### Finding the pressure at which WSe2 (R3m) reaches a given minimum direct gap

Consider WSe2 (R3m). Calculations with PBEsol in PySCF are used to find the pressure at which its minimum direct gap equals 1.77 eV, to within 0.01 eV. The crystal structures used here had been relaxed beforehand with another method, PBE+D3(BJ). Runs are available only at 0, 1, 2 and 3 GPa, and no intermediate settings may be used.

A first calculation at 1 GPa yields 1.73 eV. The result falls short of the target. To learn which way to go, we add a run at 2 GPa, which yields 1.77 eV. This falls within the tolerance, and with it the search ends after two runs in all.